Tuning the density of GeSnO4 (I4_1md) by biaxial strain in the (001) plane

Goal: a density of 6.463 g/cm³ (within 0.020 g/cm³) for GeSnO4 (I4_1md), reached by changing the biaxial strain in the (001) plane. Calculations were done with PET-MAD-S 1.6 in UPET. Runs were only possible at -1.5, 0, +1.5 and +3 %.

The first run, at 0 %, gave 6.589 g/cm³. Because stretching a crystal usually lowers its density and the last result was too high, the next setting followed directly: +1.5 %. Its run gave 6.451 g/cm³. It lay within the tolerance, and the search stopped there. Exactly 6.463 g/cm³ would lie at about +1.37 %, interpolated between the runs.